## Step by step: reaching a chosen effective electron mass in WMoO6 (P2_1/m) by changing the biaxial strain in the (001) plane

Here we search for the biaxial strain in the (001) plane that gives WMoO6 (P2_1/m) an effective electron mass of 0.54 mₑ, with a tolerance of 0.02 mₑ, by running WC calculations in SIESTA 5.4.2. Before these calculations, the crystal structures had been relaxed with a different method, rev-vdW-DF2. Runs are available at 0, +1, +2 and +3 % and at no other settings.

To begin, we try 0 %. The result is 0.49 mₑ.
The value from the first run, made at the end of the range, is too low. The remaining settings all lie on one side, so +1 % comes next. It yields 0.58 mₑ.
No setting reaches the target within the tolerance. The target of 0.54 mₑ lies between the results for the neighbouring settings 0 % and +1 %, but neither result is close enough. The closest is +1 %, with 0.58 mₑ. A straight line between the two results reaches the target at about +0.6 %.